This search looks for the share of Ru replaced by Pt at which the volume per atom of AlRu (CsCl type) equals 13.884 Å³, with a tolerance of 0.040 Å³. The calculations are done with MACE-MPA-0 in MACE. Results can be obtained at 0, 16.7, 50 and 83.3 %, but not at intermediate settings.

A first calculation at 83.3 % yields 14.373 Å³.

A value too high at the extreme setting leaves settings on one side only. Of these, 50 % comes next. Its result is 13.887 Å³.

This meets the tolerance. The search is complete.